Screening crystals of space group I4/m by minimum direct gap

This search covers 13 crystals of space group I4/m. The target is a minimum direct gap of 2.777 eV, within 0.100 eV. We run PBE in Quantum ESPRESSO for one candidate at a time. The table below shows the formation energy for each candidate. These values come from earlier calculations.

```
candidate  formation energy (eV/atom)
Sc4InN5                         -1.46
Sr2VBiO6                        -2.25
MgMoPb2O6                       -1.80
Sr2TiSnO6                       -2.64
Ca2TaBiO6                       -2.44
Ba2TaBiO6                       -2.53
YIn4N5                          -0.11
Sr2ZrHfO6                       -3.34
TaPb2BiO6                       -1.70
Ca2ZrTiO6                       -3.18
Sr2HfSnO6                       -2.76
Sr2NbBiO6                       -2.42
MgCd2MoO6                       -1.67
```

Which candidate comes next? For crystals of space group I4/m, earlier results help. A higher formation energy there mostly means a smaller minimum direct gap. Candidate 1 is Ca2ZrTiO6. We get a minimum direct gap of 2.888 eV. The value is above the target. So the next crystal should have a higher formation energy. Sr2HfSnO6 has -2.76 eV/atom, and it gives 3.924 eV. For Sr2HfSnO6, the value went the wrong way. The rule of thumb does not hold here. The formation energy is not the only factor. The search goes on. Since the value is too high, the search moves to a higher formation energy: MgMoPb2O6 (-1.80 eV/atom), giving 2.025 eV. We draw a straight line through the last two results. It points to a formation energy of about -2.18 eV/atom. The closest remaining crystal is Sr2VBiO6 (-2.25 eV/atom). Its result is 0.947 eV. Against the rule of thumb, Sr2VBiO6 moves us away from the target. The formation energy is clearly not all that counts. The search continues. Since the result is too low, a candidate with a lower formation energy is chosen. Sr2TiSnO6 has a formation energy of -2.64 eV/atom and gives 2.836 eV. So this crystal is the one we wanted. We stop.